Out of 8 crystals of three elements, we want the one with a transverse speed of sound of 2.32 km/s, within 0.07 km/s. Calculations use PBE+U in the unnamed code and treat one candidate at a time.

From earlier calculations we have the following values of volume per atom for the candidates.

| candidate | structure | volume per atom (Å³) |
|---|---|---|
| SrCeO3 | P3m1 | 15.7 |
| ZrGeO4 | Cmmm | 11.5 |
| HfGeO4 | F-43m | 25.8 |
| SiGeO4 | F-43m | 19.2 |
| ZrSiO4 | F-43m | 23.7 |
| SnSiO4 | F-43m | 22.8 |
| HfGeO4 | Cmmm | 11.3 |
| TiSiO4 | F-43m | 21.0 |

Earlier results for crystals of three elements show that those with a larger volume per atom mostly have a lower transverse speed of sound. We use this to decide which candidate to try next.

Starting with TiSiO4, we find a transverse speed of sound of 3.75 km/s. The value exceeds the target. Next is HfGeO4 (F-43m), with a larger volume per atom, namely 25.8 Å³. The calculation gives 2.32 km/s. We have found the crystal we were looking for, after two runs.